Finding the pressure at which CrW3O12 (Cm) reaches a target mean nearest-neighbour distance

Using VASP with PBEsol, we search for the pressure that gives CrW3O12 (Cm) a mean nearest-neighbour distance of 1.7588 Å, accepting any result within 0.0010 Å of this value. Only the settings 0, 5, 10, 15 and 20 GPa are admissible in the runs, which means that the search proceeds over these values alone.

A first calculation at 10 GPa gives a value of 1.7535 Å. As the current result is too low and pressure usually brings the atoms closer together, the search continues on the side this indicates, with 0 GPa. That run gives 1.7636 Å.

A linear estimate based on the two latest runs puts the target near 4.8 GPa. Running at 5 GPa, the nearest available setting, we obtain 1.7591 Å. Since this falls inside the tolerance, the search ends, after three runs in total.